We search 9 crystals of space group P6_222 for a band gap of 1.917 eV within 0.200 eV, running HSE06@PBE in GPAW 26.7.0 on one candidate after another. Before these runs, r2SCAN relaxes each crystal structure. Below, the table shows the mean atomic mass already available for all candidates.

| candidate | mean atomic mass (u) |
|---|---|
| CO2 | 14.67 |
| BeF2 | 15.67 |
| SiS2 | 30.74 |
| SiO2 | 20.03 |
| SnO2 | 50.24 |
| CdF2 | 50.14 |
| ZnF2 | 34.46 |
| SiSe2 | 62.01 |
| GeO2 | 34.88 |

The choice draws on earlier results for crystals of space group P6_222: where the mean atomic mass is higher, the band gap is mostly smaller.

Starting with GeO2, we obtain 5.188 eV. The result exceeds the target. We move to a higher mean atomic mass and take SnO2 (50.24 u), which yields 3.691 eV. Above target. Next comes SiSe2, with a higher mean atomic mass (62.01 u), and the result is 1.777 eV. That result matches the target within the tolerance, and this crystal is the one the search looks for.